Which of 15 crystals of two elements has a density of 11.4 g/cm³, within 0.3 g/cm³? The density is calculated with MACE-MPA-0 in MACE 0.3.16, one candidate at a time. Known beforehand for all candidates is the mean atomic mass, given here:

| candidate | structure | mean atomic mass (u) |
|---|---|---|
| FeGe | P6_3/mmc | 64.24 |
| NiCu | I4_1/amd | 61.12 |
| NbO2 | rutile | 41.63 |
| Ni3Pb | Cu3Au type | 95.82 |
| Si9Ge5 | C2 | 43.99 |
| Mn3Fe5 | Im-3m | 55.50 |
| GaAs | zinc blende | 72.32 |
| CeZn5 | P6/mmm | 77.84 |
| Cu3Pt | Cu3Au type | 96.43 |
| EuC6 | P6_3/mmc | 32.00 |
| AlFe3 | Fm-3m | 48.63 |
| BeSe | rock salt | 43.99 |
| ZnCu | CsCl type | 64.46 |
| SrMg3 | Fm-3m | 40.13 |
| AlW | Cmm2 | 105.41 |

Previous results on crystals of two elements indicate that the density is mostly higher when the mean atomic mass is higher. This trend directs the search.

The search starts with FeGe, which gives 6.1 g/cm³. Below target, so the next candidate is AlW, with a higher mean atomic mass of 105.41 u. It gives 11.3 g/cm³. With this result inside the tolerance, the crystal is identified and the search is complete after two runs.